## Which of the crystals that contain lithium has the wanted effective hole mass?

The task: find, among 10 crystals that contain lithium, a crystal whose effective hole mass is 2.1 mₑ, within 0.1 mₑ. Each candidate gets its own r2SCAN+D3(BJ)-ATM calculation in the unnamed plane-wave code.

We already know the minimum direct gap of each candidate from previous calculations. The values are as follows.

```
candidate          minimum direct gap (eV)
Li2In2SeS3 (C2)                       2.53
LiSiNO (Pca2_1)                       6.39
LiGaSe2 (I-42d)                       2.76
LiAuO (I4/mmm)                        1.99
KLiNb2O6 (R3m)                        3.01
LiNbS3 (R3c)                          1.22
LiAg3O2 (R-3m)                        1.18
LiTaTeO6 (Imma)                       3.74
LiScO2 (P6_3/mmc)                     4.38
Li2TaNbO6 (R-3)                       3.47
```

Among crystals that contain lithium, a larger minimum direct gap mostly goes with a larger effective hole mass, according to earlier results. This guides our next pick. We begin the search with LiAuO and obtain 1.7 mₑ. The result falls short, so we pick KLiNb2O6, whose minimum direct gap is larger at 3.01 eV. We obtain 1.6 mₑ. The value for KLiNb2O6 departs from the target, against expectation. We keep in mind that the minimum direct gap is only a guide, and go on. We need a higher value, so we choose LiScO2, with a larger minimum direct gap of 4.38 eV. Its result is 1.2 mₑ. Against the rule of thumb, LiScO2 leaves us further from the target, which shows the limits of the minimum direct gap as a guide. Since the value lies below the target, we move to a larger minimum direct gap and take LiSiNO, at 6.39 eV. It yields 2.1 mₑ. The result lies within the tolerance of the target, which makes this the crystal we seek.